**Screening crystals of space group Fm-3m for a target effective electron mass**

To find an effective electron mass of 0.33 mₑ within 0.02 mₑ among 13 crystals of space group Fm-3m, candidates are calculated one at a time with r2SCAN+rVV10 in the unnamed code.

The table lists the band gap of each candidate from previous calculations.

```
candidate  band gap (eV)
Sr2HfGeO6          5.382
TiSnPb2O6          3.095
Sr2HfSnO6          4.906
Sr2HfPbO6          3.340
TaAlPb2O6          3.165
Ba2ZrPbO6          2.898
SrGeF6             7.233
Tl2SnCl6           2.808
Mg2TaAlO6          2.437
Sr2ZrHfO6          4.114
Ba2TaAlO6          4.138
Ba2TaAsO6          2.555
Cs2GePbI6          1.014
```

The choice uses the trend found earlier for crystals of space group Fm-3m: a larger band gap mostly comes with a larger effective electron mass. The first candidate, Cs2GePbI6, gives 0.13 mₑ. The value falls short of the target, so Ba2TaAsO6, with a larger band gap of 2.555 eV, comes next and gives 0.70 mₑ. Since the result is too high, we turn to a smaller band gap and take Mg2TaAlO6 (2.437 eV). It gives 0.34 mₑ. This is the crystal sought, and the search ends.